The biaxial strain in the (111) plane is adjusted until the volume per atom of Ni2AgSn (Heusler) lies within 0.03 Å³ of 14.45 Å³. Each run uses PBEsol as implemented in the unnamed plane-wave code. Each calculation must use one of the settings 0, +0.8, +1.6 and +2.4 %. Settings outside this list are not available.

The first run, at 0 %, gives 14.10 Å³. The last result was too low. The correction follows from the fact that stretching a crystal usually gives it more volume. The next run was made at +0.8 %. This gave 14.24 Å³.

The result moved toward the target without reaching it. A run further along, at +1.6 %, gives 14.39 Å³. The change was in the right direction but insufficient. The search continues at +2.4 %, which yields 14.55 Å³. Between the neighbouring settings +1.6 % and +2.4 %, the result passes the target of 14.45 Å³. Neither of the two results is close enough to count. The closest is the one for +1.6 %, at 14.39 Å³. The target would be reached at about +1.90 % if the result varied linearly between them.